At which pressure does the density of Ge3SnTe4 (Pmmm) come to 6.314 g/cm³, within 0.010 g/cm³? Calculations with MACE-MPA-0 in MACE 0.3.16 answer this. Only the settings 0, 0.5, 1 and 2 GPa can be used for the calculations.

Starting at 0 GPa, the calculation gives 6.178 g/cm³. So far the result is too low. It is known that pressure raises the density, and this points to 0.5 GPa as the next setting. That run gives 6.245 g/cm³. Drawing a straight line through the last two results gives about 1.01 GPa for the target. The closest setting that can be run is 1 GPa. It gives 6.310 g/cm³. This meets the tolerance, and no further runs are needed.

For reference, all runs are collected in the following table in the order they were made.

```
pressure (GPa)  density (g/cm³)
0                         6.178
0.5                       6.245
1                         6.310
```